### Setting the minimum direct gap of LiF (rock salt) by variation of biaxial strain in the (001) plane

The biaxial strain in the (001) plane giving a minimum direct gap of 8.95 eV ± 0.01 eV for LiF (rock salt) is sought. Runs are made with PBE in Quantum ESPRESSO. Only the settings -0.5, 0, +0.5 and +1 % are available for calculation.

The first run is made at 0 %. Result: 8.91 eV.

Too low, but one run does not show which way to go. At +0.5 %, 8.85 eV is obtained.

The linear estimate is about -0.33 %. Nearest setting: -0.5 %. Result: 8.95 eV.

This meets the target of 8.95 eV within the tolerance. No further runs were made.